Which biaxial strain in the (11-20) plane gives SnPb2Se2S (P3m1) a mean nearest-neighbour distance of 3.0131 Å? A deviation of up to 0.0050 Å is accepted. The mean nearest-neighbour distance is calculated with MACE-MPA-0 in MACE 0.3.16. Calculations can be done for -2.4, -1.6, -0.8 and 0 % and for no other setting.

We start at 0 % and get 3.0231 Å. So far the result is too high. We know that stretching a crystal usually moves its atoms apart. That points to -1.6 %, which gives 2.9750 Å. The runs at -1.6 % and 0 % lie on either side of the target. A run at -0.8 %, between them, gives 2.9998 Å. No setting meets the target of 3.0131 Å. The neighbouring settings -0.8 % and 0 % bracket it, but neither result is within the tolerance. The closer one is 0 %, with 3.0231 Å. A straight line between the two results reaches 3.0131 Å at about -0.34 %.